The question addressed here is at which biaxial strain in the (111) plane the volume per atom of Fe5Mo3 (Im-3m) reaches 12.953 Å³, within 0.030 Å³, and calculations with SevenNet at the SevenNet-l3i5 level are used to answer it. Only the settings 0, +1.2, +2.4 and +3.6 % are accessible to the calculations, which restricts the comparison to these points.

Starting at 0 %, one obtains 12.569 Å³. The result so far was too low, and since stretching a crystal usually gives it more volume, the next run used +2.4 %, which gave 12.960 Å³. This lies within the tolerance, and the search ended there. Between the calculated settings, exactly 12.953 Å³ would correspond to roughly +2.36 %.